This problem asks for the thickness of a film with (10-10) faces that brings the surface energy of GeSn2C (P6_3mc) to 0.557 J/m², within 0.010 J/m². Each run is a PET-OMat-S calculation in UPET 0.3.1. A run may be performed at each of the settings 6.8, 10.1, 13.5 and 16.9 Å, but at no other setting.

At 16.9 Å, the first calculation yields 0.343 J/m². The first run, at the extreme setting, gave a value that was too low, which leaves only one direction open. The run at 13.5 Å comes next and yields 0.384 J/m². The result moved toward the target without reaching it, so 6.8 Å, further on, is tried next. The result is 0.551 J/m². This lies within the tolerance of the target value, and no further runs are needed.